This example searches among 10 crystals that contain nitrogen. The goal is a band gap of 0.524 eV, within 0.100 eV. Each run calculates one candidate with PBEsol+D3 in SIESTA 5.4.2. The atomic positions and cells had already been relaxed with PBE.

The table lists the known mean atomic mass of each candidate.

| candidate | structure | mean atomic mass (u) |
|---|---|---|
| AlB5P5N | P31m | 20.83 |
| Si3N4 | P6_3/m | 20.04 |
| Si2Ge2SN4O | Cm | 30.55 |
| AlGa5N6 | P31m | 38.30 |
| AlGa4In3N8 | R-3m | 47.65 |
| AlN | P6_3/mmc | 20.49 |
| Al2Ga2P3N | Cm | 37.54 |
| Al5GaN6 | P31m | 24.06 |
| InN | wurtzite | 64.41 |
| Al2B4P5N | Cm | 22.17 |

To choose, we look at earlier results for crystals that contain nitrogen. There, a smaller band gap mostly goes with a higher mean atomic mass.

The search begins with Al5GaN6, which gives 3.689 eV.

The value is above the target. The next candidate should have a higher mean atomic mass. We take InN, whose mean atomic mass is 64.41 u. The result is 0.000 eV.

The result lies below the target. So we turn to AlGa4In3N8, which has a lower mean atomic mass of 47.65 u. Its value is 0.456 eV.

This is the crystal sought. We found it after three runs.